We look for a maximum zone-centre phonon frequency without LO shift of 313 cm⁻¹, within 10 cm⁻¹, among 13 crystals that contain zinc, calculating one candidate at a time with PBEsol in SIESTA 5.4.2. The table below lists the mean nearest-neighbour distance of every candidate, taken from earlier calculations.

| candidate | structure | mean nearest-neighbour distance (Å) |
|---|---|---|
| ZnSeO4 | F-43m | 1.905 |
| Mg3ZnSe4 | C2/m | 2.699 |
| ZnAl2 | CdI2 type | 2.767 |
| CaZn2SbAs | P3m1 | 2.675 |
| TaZn2SbAs4 | Pmm2 | 2.480 |
| Zn2TeS | P3m1 | 2.417 |
| MgZnSe2 | P6_3mc | 2.495 |
| ZnRh | CsCl type | 2.575 |
| ZnAg2SnS4 | I-42m | 2.392 |
| Sc2ZnSi | P4/mmm | 2.828 |
| ZnIn4CdO8 | F-43m | 2.136 |
| MgZn2Cd3O6 | P31m | 2.018 |
| Zn3O4 | Fd-3m | 1.966 |

We can use a trend from earlier results: in crystals that contain zinc, a larger mean nearest-neighbour distance usually comes with a lower maximum zone-centre phonon frequency without LO shift. We start with ZnAg2SnS4. Its maximum zone-centre phonon frequency without LO shift comes out as 334 cm⁻¹. To come down, we choose Zn2TeS, whose mean nearest-neighbour distance is larger, at 2.417 Å. Its result is 309 cm⁻¹. So this is the crystal we wanted, found after two runs.